### Finding the share of K replaced by Na at which K3SbO4 (P2/c) reaches a target volume per atom

The aim was to find the share of K replaced by Na that brings the volume per atom of K3SbO4 (P2/c) to 16.22 Å³, within a tolerance of 0.10 Å³, on the basis of PBEsol calculations carried out in VASP. Runs can be carried out only at 0, 16.7, 50, 83.3 and 100 %, with no intermediate settings.

The search starts at 16.7 % with a result of 15.95 Å³. The result lies below the target. Because the direction of change is not yet known, a second run at 83.3 % was performed, which gives 12.95 Å³. The last step went in the wrong direction, so the next run was made on the other side, at 0 %, giving 16.20 Å³. The result lies close enough to 16.22 Å³ to fall within the tolerance, and no further runs are needed.